Among 13 films with (010) faces that contain nitrogen, I searched for one whose work function is 3.3 eV to within 0.1 eV. Each candidate was calculated separately with r2SCAN in VASP 6.6.1. I start from the mean nearest-neighbour distance of the candidates, which earlier calculations have already determined. The values are listed below.

```
candidate	crystal structure	film	mean nearest-neighbour distance (Å)
Nb3CN2(010)	Amm2	13.7 Å	2.06
Zr2HfN3(010)	Immm	4.5 Å	2.22
Zr2Hf3N5(010)	Immm	4.5 Å	2.21
Zr2NbCN2(010)	Imm2	9.0 Å	2.18
ZrHf4N5(010)	Immm	4.5 Å	2.20
ZrHf3N4(010)	C2/m	6.4 Å	2.16
Hf4NbC3N2(010)	Imm2	6.8 Å	2.20
HfTi4N5(010)	Immm	6.4 Å	2.09
Hf4CN(010)	Cmmm	3.8 Å	2.21
Ta5NbC3N3(010)	Amm2	4.5 Å	2.01
ZrTiN2(010)	C2/m	7.8 Å	2.07
ZrMo2N3(010)	Cmc2_1	7.5 Å	2.13
ScAl5N6(010)	C2/m	4.4 Å	2.02
```

To choose among the candidates, I rely on earlier results for films with (010) faces that contain nitrogen, which show that those with a larger mean nearest-neighbour distance mostly have a smaller work function.

I started with Zr2Hf3N5(010) and obtained 2.7 eV. The result is below the target. Next came ZrHf3N4(010), with a smaller mean nearest-neighbour distance of 2.16 Å, which gave 3.3 eV. This is the crystal the search was meant to find, and no further candidates need checking.